# The lattice parameter a of Al3Tl3SbAs2P3 (P31m) as a function of pressure: search for the target value

Sought is the pressure at which Al3Tl3SbAs2P3 (P31m) has a lattice parameter a of 6.9805 Å, within 0.0100 Å. Calculations with PBEsol in GPAW are used. Runs are restricted to 0, 2, 4 and 8 GPa, and no other settings can be used.

The first run, at 2 GPa, gives 7.1543 Å.

It is known that pressure usually shortens the lattice parameters. With the current value too high, 8 GPa was therefore chosen next, and 6.9754 Å was obtained.

This result lies within the tolerance of the target value, so no further runs were made.

Interpolation between the runs places exactly 6.9805 Å at about 7.83 GPa.